Which of 11 crystals of space group I-42m has a formation energy of −0.3009 eV/atom, within 0.0300 eV/atom? We calculate the formation energy for one candidate at a time, with PBEsol in VASP. From earlier calculations we already know the mean nearest-neighbour distance for each candidate:

```
candidate,mean nearest-neighbour distance (Å)
Al3Co4SiGe4,2.38
MnAg2GeS4,2.42
W3P,2.46
CaZr2PbO6,2.18
CdAu2SiTe4,2.63
CdCu2SnS4,2.33
MnIn2PbTe4,2.87
InCd2AgSe4,2.61
Zn2GaCuS4,2.29
Cu2HgSiTe4,2.58
HfSn3S8,2.48
```

We can use a trend from earlier results: in crystals of space group I-42m, a larger mean nearest-neighbour distance usually comes with a higher formation energy. First comes Zn2GaCuS4: −0.7136 eV/atom. Too low. We pick a crystal with a larger mean nearest-neighbour distance, Al3Co4SiGe4 (2.38 Å), and get −0.3126 eV/atom. So this is the crystal we wanted, found after two runs.